Tuning the linear thermal expansion coefficient at 300 K of FeS2 (Pa-3) by pressure

The question addressed here is what pressure gives FeS2 (Pa-3) a linear thermal expansion coefficient at 300 K of 4.9 ×10⁻⁶/K, allowing a deviation of 0.1 ×10⁻⁶/K. It is answered by calculations with PBEsol in VASP. Results can be obtained at 0, 5, 10, 15 and 20 GPa, but not at intermediate or further settings.

The first run, at 0 GPa, gives 7.2 ×10⁻⁶/K. With the first run at the outermost setting and its value too high, only settings on the opposite side are left to consider. The next run, at 10 GPa, gives 5.5 ×10⁻⁶/K.

A linear estimate from the last two results places the target near 13.5 GPa, so the next run is made at 15 GPa, yielding 4.9 ×10⁻⁶/K. This result is close enough to the target, within the stated tolerance, and the search ends at this point.